Among 9 crystals of space group Cm that contain sulfur, one is sought whose effective hole mass equals 0.362 mₑ, to within 0.030 mₑ. Candidates are calculated one after another with SCAN, using VASP. The calculations rest on crystal structures obtained beforehand by relaxation with r2SCAN.

For each candidate the band gap is known from prior calculations, as set out below.

| candidate | band gap (eV) |
|---|---|
| Si2Sn2SO7 | 1.426 |
| Zn2Cd3HgS6 | 1.258 |
| Zn5HgSe2S4 | 1.261 |
| Cd3SeS2 | 1.235 |
| Zn3SeS2 | 2.218 |
| Mg2SeS | 3.566 |
| Zr2Si2SO7 | 3.272 |
| ZnHgS2 | 0.756 |
| Cd7Te5SeS | 0.750 |

The choice of candidates rests on earlier findings for crystals of space group Cm that contain sulfur, according to which their band gaps and effective hole masses mostly increase together. The search begins with Zn5HgSe2S4, for which the calculation gives 0.422 mₑ. Since the value exceeds the target, the search turns to a crystal with a smaller band gap, namely Cd3SeS2 (1.235 eV). The result is 0.350 mₑ. The value lies within the tolerance of the target, and the crystal sought has been identified after two runs.